# Which pressure gives Ge2BiSb3Te8 (Cm) the wanted lattice parameter a

Goal: find the pressure at which the lattice parameter a of Ge2BiSb3Te8 (Cm) reaches 26.13 Å, within 0.05 Å. Calculations with r2SCAN in VASP are used to answer this. Only 0, 1, 2, 3 and 4 GPa are available as settings for the runs.

Run 1, at 0 GPa, comes out at 27.14 Å. Result too high at this point. It is known that pressure usually shortens the lattice parameters. Following that, 2 GPa was tried and gave 26.39 Å.

From the last two runs, a linear estimate gives roughly 2.7 GPa. The closest setting that can be run is 3 GPa, and it yields 26.29 Å. A straight line through the last two runs reaches the target near 4.6 GPa. The nearest available setting is 4 GPa, which gives 26.13 Å. That is within tolerance, so the search stops here.